The target was a formation energy of -0.7769 eV/atom, within 0.0900 eV/atom, among 10 crystals that contain zinc. Each candidate was calculated separately with SevenNet-l3i5 in SevenNet. Before the search, the volume per atom of each candidate was known from earlier calculations. The values were these.

| candidate | volume per atom (Å³) |
|---|---|
| Mg2Zn5SeS6 (R3m) | 21.5 |
| Mg2Zn2Si4P5N3 (P1) | 16.3 |
| MgZnF4 (Cmmm) | 11.8 |
| MgZn2HgS4 (P3m1) | 22.6 |
| Mg3ZnSe4 (Pm-3m) | 20.6 |
| ZnSe (zinc blende) | 23.6 |
| Zn3Sb2 (Pn-3m) | 25.5 |
| ZnSiSbP (I2_12_12_1) | 23.2 |
| MgZnSiO4 (Imma) | 9.9 |
| Mg3Zn3Se2S4 (Cm) | 19.8 |

The choice of candidates followed earlier results for crystals that contain zinc, in which a larger volume per atom mostly came with a higher formation energy.

First, ZnSiSbP was calculated, giving -0.1113 eV/atom. This was too high, so a crystal with a smaller volume per atom came next: Mg3Zn3Se2S4, with 19.8 Å³. It gave -0.9132 eV/atom. A linear estimate through the last two results suggested a volume per atom near 20.4 Å³. The nearest remaining candidate, Mg3ZnSe4 at 20.6 Å³, yielded -1.0126 eV/atom. Against the rule of thumb, the result for Mg3ZnSe4 lay further from the target than before. The volume per atom thus did not account for everything, and the search proceeded. Since the value was below the target, the search moved to a larger volume per atom with Mg2Zn5SeS6, at 21.5 Å³, which gave -0.9474 eV/atom. This was too low, so a crystal with a larger volume per atom came next: MgZn2HgS4, with 22.6 Å³. It gave -0.7679 eV/atom. This crystal met the tolerance, and the search stopped after five runs.